Locating the biaxial strain in the (0001) plane at which Co3NiSi4 (R3) attains a required density

The aim here is to find the biaxial strain in the (0001) plane for which Co3NiSi4 (R3) has a density of 6.696 g/cm³, to within 0.020 g/cm³. Calculations were carried out with VASP 6.6.1 at the PBE level. Runs are available at -3, -1.5, 0, +1.5 and +3 % and at no other settings.

At +3 %, the calculated value is 6.323 g/cm³. Because stretching a crystal usually lowers its density, a result that is too low points towards 0 %. The calculation at that setting gives 6.572 g/cm³. From the last two runs, a linear estimate puts the target at approximately -1.5 %. At -1.5 %, the closest available setting, the value is 6.694 g/cm³. As this falls within the tolerance, the search stops, having taken three runs in total.